We want to know at which strain along [010] under uniaxial stress the mean nearest-neighbour distance of InCl (Cmcm) comes to 2.8400 Å, allowing a deviation of 0.0020 Å. Calculations with PET-OMAD-S in UPET give the answer. You may choose only among -2.4, -1.2, 0, +1.2 and +2.4 %, since no other settings can be run.

At 0 %, the first run gives a value of 2.8307 Å. At this point the value is too low. It is known that stretching a crystal usually moves its atoms apart, so the search moves to +1.2 %. The result there is 2.8407 Å.

With this result close enough to 2.8400 Å, the search ends after two runs. For exactly 2.8400 Å, interpolation between the runs gives a setting of about +1.12 %.